AlGa2Sb3 (Imm2) and the strain along [100] under uniaxial stress needed for a target volume per atom

We look for the strain along [100] under uniaxial stress that brings the volume per atom of AlGa2Sb3 (Imm2) to 29.74 Å³, within 0.03 Å³, using PET-OMat-S calculations in UPET. We can compute the crystal only at -3, -2, -1 and 0 %.

At 0 %, the calculation returns 30.09 Å³. The value so far is too high. Since stretching a crystal usually gives it more volume, the next run moves to -2 %, which gives 29.75 Å³. That is within the tolerance, so the search stops here.